The goal is to find, among 9 crystals of four elements, one with an effective electron mass of 1.45 mₑ ± 0.05 mₑ. Each candidate is calculated with mTASK in VASP 6.6.1. The crystal structures were relaxed beforehand with HSE06. For each candidate, the minimum direct gap is already known from previous calculations:

```
candidate   structure  minimum direct gap (eV)
AlAuHg2S4       I-42m                     0.98
ZrAl2PbO6         R32                     3.83
AlAgHg2S4       I-42m                     1.64
Cd2Si2AsP3         C2                     2.28
SrZrAl2O6         R32                     4.79
Cd2Sn2AsP3         C2                     1.24
NaAlHg2S4       I-42m                     2.26
ZnAlPS            R3m                     3.79
Mg2SiSnAs4        I-4                     2.51
```

For crystals of four elements, earlier results link a larger minimum direct gap to a larger effective electron mass in most cases. This trend guides which candidate is tried next.

1. The first candidate is ZnAlPS, with an effective electron mass of 0.37 mₑ.
2. Too low. The next candidate, SrZrAl2O6, has a larger minimum direct gap of 4.79 eV and gives 1.42 mₑ.

This crystal meets the target of 1.45 mₑ within tolerance, so the search stops.